Which of the point defects in crystals that contain tellurium has the wanted defect formation energy

This part records a search among 11 point defects in crystals that contain tellurium for a defect formation energy of 3.40 eV, within 0.10 eV. Each candidate was calculated on its own with LDA in CP2K.

Earlier calculations give the outward shift of the neighbours for all candidates. I list them below.

| candidate | crystal structure | defect | mean outward shift of neighbours (Å) |
|---|---|---|---|
| Cd5Te2SeS2 | R3m | Te vacancy (site 1 of 2), cell of 29 atoms | -0.45 |
| GeBi2Te4 | R3m | Te vacancy (next to 3 Bi and 3 Ge), cell of 27 atoms | -0.08 |
| Mo2TeSe2S | P3m1 | Te-on-Se antisite (site 1 of 2), cell of 24 atoms | 0.05 |
| SnBiSbTe4 | R3m | Bi vacancy, cell of 27 atoms | -0.02 |
| Cd4Te2SeS | Pmm2 | S vacancy, cell of 31 atoms | -0.24 |
| MgZn2Cd2Te5 | R3m | Te vacancy (next to 1 Mg and 3 Zn), cell of 29 atoms | -0.34 |
| In4TeSe2S | P3m1 | Te-on-Se antisite (site 1 of 2), cell of 32 atoms | 0.07 |
| CdPb3Te2Se2 | R-3m | Te-on-Se antisite, cell of 32 atoms | 0.09 |
| Bi3TeSe2 | P3m1 | Se-on-Bi antisite (site 6 of 6), cell of 36 atoms | -0.03 |
| MoTe2 | P6_3/mmc | Mo-on-Te antisite, −2% biaxial strain in the (0001) plane, cell of 24 atoms | -0.15 |
| AgInTe2 | P-4m2 | Te vacancy, cell of 31 atoms | 0.00 |

I chose candidates using a trend from earlier results for point defects in crystals that contain tellurium. Within this group, a larger outward shift of the neighbours is mostly accompanied by a lower defect formation energy.

First I calculated the S vacancy in Cd4Te2SeS and got 2.72 eV. That is too low, so I moved to a crystal with a smaller outward shift of the neighbours: the Te vacancy in MgZn2Cd2Te5, at -0.34 Å. It gave 3.39 eV. That matches the target of 3.40 eV within the tolerance, which makes this crystal the one sought. The search took two runs.